Screening crystals that contain oxygen for a specified volume per atom

Which of 12 crystals that contain oxygen has a volume per atom of 11.81 Å³, within 0.20 Å³? The volume per atom is calculated with PBE in the unnamed code, one candidate at a time. Known mean atomic mass of the candidates:

| candidate | mean atomic mass (u) |
|---|---|
| GaInO3 (R-3) | 46.51 |
| La4CoPdO8 (C2/m) | 60.64 |
| YIn3O6 (R3) | 52.94 |
| NaBiO2 (C2/m) | 65.99 |
| TaAlN2O (Cc) | 50.39 |
| LaYAl2O6 (R32) | 37.78 |
| Sr2RuSnO6 (I4/m) | 49.10 |
| Mg2TiSiO6 (R3) | 22.06 |
| Y2TaNbO8 (P1) | 48.30 |
| NaMg2Ta3O10 (P4/mmm) | 48.40 |
| Na3LiFe4O8 (P1) | 26.71 |
| SrCo3O4 (Pm-3m) | 41.05 |

The choice is guided by earlier results for crystals that contain oxygen: a higher mean atomic mass usually comes with a larger volume per atom.

1. First candidate: YIn3O6. Its volume per atom comes out as 13.65 Å³.
2. The value lies above the target, so SrCo3O4 is chosen for its lower mean atomic mass, 41.05 u. It yields 11.77 Å³.

The result is within the tolerance. This crystal is the one sought, found after two runs.